### Setting the density of Zr2Ni (I4/mcm) through adjustment of the biaxial strain in the (001) plane

The aim is to find the biaxial strain in the (001) plane at which the density of Zr2Ni (I4/mcm) reaches 7.170 g/cm³, to within 0.010 g/cm³. This is answered with PBE calculations in VASP. The available runs are restricted to 0, +1, +2 and +3 %.

The search begins at +3 %, where the value is 7.041 g/cm³.

It is known that stretching a crystal usually lowers its density. With the present value too low, the search therefore moves to +1 %, which returns 7.168 g/cm³.

This falls within tolerance, so the search is complete after two runs.